### Finding the share of Pb replaced by Sn that gives SrPb3 (Cu3Au type) a desired maximum zone-centre vibration frequency

The question here is at which share of Pb replaced by Sn the maximum zone-centre vibration frequency of SrPb3 (Cu3Au type) reaches 116 cm⁻¹, within 1 cm⁻¹. Calculations with PBE in VASP 6.6.1 are used to answer it. Calculations are available only at the following settings: 0, 33.3, 66.7 and 100 %.

The first run, at 66.7 %, gives 134 cm⁻¹.

Since the result is too high and one point says nothing about the trend, we add a run at 0 %. It gives 116 cm⁻¹. Since this agrees with 116 cm⁻¹ within the tolerance, the search is complete after two runs.